For Zn2CdS3 (P3m1), the biaxial strain in the (11-20) plane is adjusted until the calculated volume per atom lies within 0.030 Å³ of 21.575 Å³. All runs use PET-OMAD-S in UPET. Calculations are available only at the following settings: 0, +0.8, +1.6 and +2.4 %.

The search begins at +1.6 %, where the value obtained is 21.364 Å³.

It is known that stretching a crystal usually gives it more volume. With the present value too low, the next run uses +2.4 % and gives 21.568 Å³.

The result lies within the tolerance, so the search ends here.